### Finding the biaxial strain in the (0001) plane that gives SrGaSnH (P3m1) a desired mean nearest-neighbour distance

We ask at which biaxial strain in the (0001) plane the mean nearest-neighbour distance of SrGaSnH (P3m1) reaches 2.180 Å, within 0.001 Å, and answer this with PBE+D3(BJ) calculations in CP2K. Runs are available at -0.8, 0, +0.8 and +1.6 % and at no other settings.

Beginning at 0 %, we find 2.189 Å.

The value so far is too high. Since stretching a crystal usually moves its atoms apart, the next run moved to -0.8 %, which gave 2.180 Å.

This is close enough to 2.180 Å to satisfy the tolerance, and the search stops at this point.